## Search over pressure for a specified minimum direct gap of Sc2O3 (R-3c)

For Sc2O3 (R-3c), the pressure is sought at which the minimum direct gap equals 4.298 eV to within 0.006 eV. The minimum direct gap is calculated with PBEsol using FLEUR MaX-R8.1. It should be recorded that runs were possible at 0, 2, 4 and 6 GPa and at no other settings.

The first run, at 0 GPa, gave 4.279 eV. Since the first run already sat at the end of the range and fell short of the target, the only settings left to test are on the opposite side. Setting 4 GPa was taken next and gave 4.341 eV. According to a linear estimate based on the last two runs, the target lies at about 1.2 GPa. The nearest possible setting is 2 GPa, and it gave 4.311 eV. No available setting gives a result within the tolerance. The two settings on either side of the target of 4.298 eV are 0 GPa and 2 GPa, and the closer of them is 2 GPa, which gave 4.311 eV. Linear interpolation between their results indicates a setting of about 1.2 GPa.

All runs mentioned so far are summarised below, in the order they were made.

```
pressure (GPa)  minimum direct gap (eV)
0                                 4.279
4                                 4.341
2                                 4.311
```